For Ga2In2SbAs2P (C2), the aim is a lattice parameter a of 13.0562 Å, within 0.0300 Å, and the pressure needed for it is sought through calculations with PBE+D3 in CP2K 2026.2. Runs could be performed at 0, 2, 4 and 6 GPa and at no other settings.

At 0 GPa, the first run yields 13.2640 Å.

Here the value was too high, and pressure usually shortens the lattice parameters. The next setting chosen on that basis was 2 GPa, giving 13.1104 Å.

The last step went the right way but not far enough, so the next run is at 6 GPa, further on. It gives 12.8670 Å.

The target lies between the results at 2 GPa and 6 GPa, so the next run is at 4 GPa, between the two. It gives 12.9818 Å.

The search therefore ends without a match. Its closest result is 13.1104 Å, obtained with 2 GPa. The target of 13.0562 Å lies between the results for 2 GPa and 4 GPa, and a straight line through them would reach it at roughly 2.8 GPa.